Crystal selection by band gap among crystals of space group I-4m2

Objective: identify which of 13 crystals of space group I-4m2 has a band gap of 3.7 eV, within 0.1 eV. The band gap is calculated for one candidate at a time with r2SCAN+D3(BJ) in GPAW 26.7.0. Atomic positions and cell parameters were taken from a preceding PBEsol relaxation.

The mean atomic mass of each candidate is already known and is listed below.

```
candidate  mean atomic mass (u)
Ga3SbAs2                     80
Mg3SeS2                      36
RbInH4                       34
Ga3SbP2                      65
Al2InSb3                     89
Al2InN3                      35
RbAlH4                       19
Ga3P2N                       48
In3SbAs2                    103
Al3SbAs2                     59
GaIn2P3                      65
AlGa2P3                      43
Al2GaAs3                     58
```

In earlier results for crystals of space group I-4m2, crystals with a higher mean atomic mass mostly had a smaller band gap, and this is used to direct the search.

The search begins with Al3SbAs2, which gives 1.5 eV. To raise the result, RbInH4 is chosen, whose mean atomic mass is lower (34 u). Its value is 3.9 eV. The two most recent results, on a straight line, reach the target at a mean atomic mass of approximately 36 u. Calculated next: Mg3SeS2 (36 u), with 3.7 eV. The value lies within the tolerance around the target of 3.7 eV, so this crystal is the one sought.